Finding a target ionisation energy among films with (110) faces

Out of 12 films with (110) faces, we want one whose ionisation energy comes to 4.601 eV, with a tolerance of 0.100 eV. The ionisation energy is computed with HSEsol in VASP 6.6.1, one candidate after another. Structure relaxation was done beforehand, using PBEsol. Earlier calculations give the band gap for each of the candidates, as listed below.

| candidate | crystal structure | film | band gap (eV) |
|---|---|---|---|
| NaI(110) | rock salt | 9.0 Å | 4.25 |
| In2AsN(110) | – | 9 Å, N at the surface | 0.18 |
| LaTaO4(110) | C2/m | 7.7 Å | 5.71 |
| SiS2(110) | I-42d | 11.7 Å | 3.42 |
| ScInN2(110) | – | 9 Å, Sc at the surface | 0.85 |
| ZnSnSb2(110) | I-42d | 4.4 Å | 0.99 |
| In3As2P(110) | C222_1 | 17.1 Å | 1.40 |
| In2SbAs(110) | – | 9 Å, Sb at the surface | 1.24 |
| Hg2TeSe(110) | Pmc2_1 | 7.8 Å | 1.22 |
| Li3ICl2(110) | I4/mmm | 13.7 Å | 5.65 |
| CdGeAs2(110) | – | 8 Å, As at the surface | 1.14 |
| InP(110) | zinc blende | 6.2 Å | 1.10 |

The choice is guided by what earlier results show for films with (110) faces: where the band gap is larger, the ionisation energy is mostly higher as well.

The search begins with ScInN2(110). Its ionisation energy is 4.290 eV. Since the result is too low, the next candidate should have a larger band gap. We take In3As2P(110) (1.40 eV) and get 5.281 eV. The last two results give a linear estimate of about 1.02 eV for the band gap. Of the crystals still left, ZnSnSb2(110) is closest at 0.99 eV. Its result is 5.221 eV. The search stops here with no hit. Judging from the results and the selection rule, the band gap of the wanted crystal should lie between 0.85 eV and 0.99 eV, and no candidate left on the list has a band gap in that window. For reference, the nearest value came from ScInN2(110): 4.290 eV.